Here we're looking for the pressure that gives ZnSe (zinc blende) an elastic constant C12 of 58 GPa, within 1 GPa. The calculations are done with PBEsol in VASP 6.6.1. We can only run it at 0, 1, 2 and 3 GPa, so those are the settings to pick from.

At 0 GPa, the result is 54 GPa. Here the first run already used the outermost setting and landed too low. With only one side left to try, we take 1 GPa, and the result is 58 GPa. This is close enough to 58 GPa, within the tolerance, so the search is done after two runs.